Which biaxial strain in the (001) plane brings the mean nearest-neighbour distance of W2MoO9 (Cmmm) to 1.930 Å, within 0.001 Å? The answer is sought with PBE in VASP. Calculations are available only at the following settings: 0, +0.75, +1.5 and +2.25 %.

The first run, at 0 %, gives 1.915 Å. So far the result is too low. It is known that stretching a crystal usually moves its atoms apart. The search therefore continues with +0.75 % and obtains 1.920 Å. The linear estimate from the last two runs is about +2.25 %. We take +2.25 %, the nearest setting available, and obtain 1.930 Å. That falls within the tolerance, which ends the search. It took three runs in total.

The table below lists every run described above, in the order in which it was made.

| strain (%) | mean nearest-neighbour distance (Å) |
|---|---|
| 0 | 1.915 |
| 0.75 | 1.920 |
| 2.25 | 1.930 |